The question now is which of 11 crystals of four elements has a transverse speed of sound of 2.5 km/s, to within 0.1 km/s. I calculate the transverse speed of sound with SevenNet-0 in SevenNet 0.13.0, one candidate at a time.

Earlier calculations give me the mean nearest-neighbour distance for each candidate, as follows.

```
candidate    structure  mean nearest-neighbour distance (Å)
Ta2VCN2           P3m1                               2.1879
Rb3NaMg4F12      Im-3m                               2.2108
Cd2SiGeN4           Pc                               1.9202
ZrAlW2C4          C2/m                               2.1559
ZrHfW2Mo2         Imm2                               2.8391
BaSrZr2O6         Pmm2                               2.2442
VSn3TeS7           R3m                               2.5120
ScGeSbTe4         Cccm                               2.9574
Al2CuPSe2        I-4m2                               2.4053
Sn4TeSeS2         P2/m                               2.9565
BaSrPb2O6         Cmmm                               2.3003
```

Within crystals of four elements, earlier results point to a trend: the mean nearest-neighbour distance and the transverse speed of sound mostly move in opposite directions. I choose the next candidate with this in mind.

To begin, I calculate Ta2VCN2 and obtain a transverse speed of sound of 2.8 km/s.

Since the value lies above the target, I choose a crystal with a larger mean nearest-neighbour distance. This is BaSrPb2O6 (2.3003 Å), which gives 2.6 km/s.

That meets the target 2.5 km/s within the tolerance, so the search ends with this crystal.